Target elastic constant C13 among crystals of space group R3m

Task: find which of 12 crystals of space group R3m has an elastic constant C13 of 147 GPa within 5 GPa, calculating the elastic constant C13 with MACE-MPA-0 in MACE 0.3.16 for one candidate at a time.

Each candidate's volume per atom, taken from earlier calculations, is listed below.

| candidate | volume per atom (Å³) |
|---|---|
| MgBe3Te2S2 | 21.114 |
| HfCoSi2Ge2 | 16.249 |
| Ga4InAs5 | 24.864 |
| LaLuBiP | 28.359 |
| Mg4CdS5 | 23.803 |
| Ta2NbVC3 | 11.756 |
| Al2Ga2Sb3P | 27.586 |
| ScB4N5 | 7.415 |
| LiGaAsI | 27.626 |
| MgSiSeC | 18.814 |
| ZnSnTeC | 21.573 |
| Hf4TeS7 | 24.374 |

Among crystals of space group R3m, a larger volume per atom has mostly gone with a lower elastic constant C13 in earlier results, and the choice follows this.

MgBe3Te2S2 comes first and yields 32 GPa. The result is too low. ScB4N5, with the smaller volume per atom of 7.415 Å³, follows and gives 149 GPa. So this crystal is the one sought.